## Search over share of Sc replaced by Y for a target formation energy in Sc3In2N5 (Immm)

The target is a formation energy of -0.942 eV/atom ± 0.005 eV/atom for Sc3In2N5 (Immm). The share of Sc replaced by Y is varied, and each setting is evaluated with MACE-MPA-0 in MACE. Runs can be carried out at 0, 33.3, 66.7 and 100 % and at no other settings.

The first run, at 0 %, gave -1.043 eV/atom. The first run was made at the extreme end of the available settings, and its result was too low. Only settings on one side therefore remain, and 33.3 % was taken next. It gave -0.995 eV/atom. Joining the last two results by a straight line puts the target at roughly 70 %. At 66.7 %, the nearest available setting, the result was -0.960 eV/atom.

The step was too small. A run further along, at 100 %, resulted in -0.939 eV/atom. This is within the tolerance of the target, and the search was ended after four runs. If exactly -0.942 eV/atom is required, interpolation between the runs gives a setting of about 95.2 %.